The aim is to find which of 8 films with (010) faces has an ionisation energy of 4.61 eV, within 0.04 eV. The ionisation energy is calculated with PBEsol in Quantum ESPRESSO 7.5, one candidate at a time. Values of the band gap for the candidates are known from earlier calculations and are collected below.

```
candidate,crystal structure,film,band gap (eV)
Al2BAs3(010),Imm2,11.4 Å,0.5
VTlO3(010),Pbcm,21.9 Å,2.7
AlGa2AsP2(010),Cm,7.8 Å,1.1
GeSnSb2Te3Se2(010),Cm,5.9 Å,0.7
LiCo2AgO4(010),C2/m,5.7 Å,0.2
Na2LiN3O6(010),Imm2,5.1 Å,2.4
Ga3InSbAs3(010),Cm,10.4 Å,0.6
Al3AsP2(010),Imm2,17.6 Å,0.9
```

Earlier results for films with (010) faces show that those with a larger band gap mostly have a higher ionisation energy. This guides the choice of candidates.

The first candidate is LiCo2AgO4(010), whose ionisation energy comes out as 4.50 eV.

This is too low, so the next candidate should have a larger band gap: Al2BAs3(010), with 0.5 eV. It gives 4.61 eV.

That result is within the tolerance, so this is the crystal that was sought.